# Finding the strain along [1-100] under uniaxial stress at which ZrS2 (CdI2 type) has the desired median optical transition energy

The aim is to find the strain along [1-100] under uniaxial stress at which the median optical transition energy of ZrS2 (CdI2 type) comes to 3.42 eV, within 0.01 eV. Calculations with rev-vdW-DF2 in VASP 6.6.1 are used for this. Only the settings 0, +0.5, +1 and +1.5 % are available for runs.

The search begins at 0 %, with a result of 3.31 eV. The first value, obtained at the extreme setting, falls short of the target. Only one side is left open, and the next run, with +0.5 %, gives 3.35 eV. A straight line through the last two runs reaches the target at about +1.37 %. The nearest setting available is +1.5 %, which gives 3.42 eV. This agrees with the target of 3.42 eV within the tolerance. The search stops.